Problem: which of 10 crystals that contain carbon has a density of 12.91 g/cm³, within 0.30 g/cm³? The density is calculated for one candidate at a time with PBE in VASP. The mean atomic mass of each candidate is already known and listed below.

| candidate | structure | mean atomic mass (u) |
|---|---|---|
| Al5C3N | P6_3mc | 21 |
| NaTbC | P-6m2 | 65 |
| B3C2 | P4mm | 11 |
| Si3C2 | I4/mmm | 22 |
| Sn2C3 | Pn-3m | 55 |
| C3N2 | P-3m1 | 13 |
| W2C3 | P1 | 81 |
| BC2 | P4_2/mmc | 12 |
| LiSiC | Cmcm | 16 |
| Ta2AlC2N | Cmmm | 71 |

Since earlier results for crystals that contain carbon show that a higher mean atomic mass mostly comes with a higher density, the mean atomic mass serves as a guide. A first calculation on C3N2 returns 3.73 g/cm³. As the value falls short of the target, the next candidate should have a higher mean atomic mass. This is W2C3, at 81 u, which gives 12.97 g/cm³. Since this crystal meets the target, the search is complete after two runs.